## Electron affinity among films that contain antimony

The task is to find a crystal with an electron affinity of 4.569 eV, within 0.030 eV, among 14 films that contain antimony. The electron affinity of each candidate is computed separately with PBE in VASP 6.6.1. For each candidate, the band gap from earlier calculations is:

| candidate | crystal structure | film | band gap (eV) |
|---|---|---|---|
| Al4Sb2AsP(11-20) | R3m | 4.2 Å | 1.73 |
| Al3In2Sb4As(11-20) | R3m | 4.4 Å | 1.38 |
| GaIn2Sb2As(010) | Cm | 6.7 Å | 0.37 |
| ZnSb(100) | Pbca | 9.4 Å | 0.81 |
| BiSb2I2Br(100) | P2_1 | 8.7 Å | 1.20 |
| Ga5Sb3As2(11-20) | R3m | 4.3 Å | 1.11 |
| BSb(110) | zinc blende | 9.3 Å | 0.15 |
| LaSbSe2O(100) | P4/nmm | 4.1 Å | 1.12 |
| Al5SbAs3P(11-20) | R3m | 4.1 Å | 1.88 |
| CuSbS2(010) | Pnma | 9.6 Å | 0.72 |
| Ga3SbAs2(11-20) | P3m1 | 6.3 Å | 0.29 |
| Al4Ga6Sb5As5(11-20) | – | 9 Å, As at the surface | 0.72 |
| Ga2In3Sb4As(11-20) | R3m | 4.5 Å | 1.08 |
| Al3In2SbAs4(11-20) | R3m | 4.3 Å | 1.68 |

In earlier results for films that contain antimony, crystals with a larger band gap mostly have a smaller electron affinity. This rule, which applies to films that contain antimony, directs the search.

The first run concerns Ga5Sb3As2(11-20) and gives 3.861 eV. The result falls short of the target. We therefore choose BSb(110), whose band gap is smaller (0.15 eV), and obtain 4.540 eV. Since this agrees with the target 4.569 eV, the crystal sought has been found.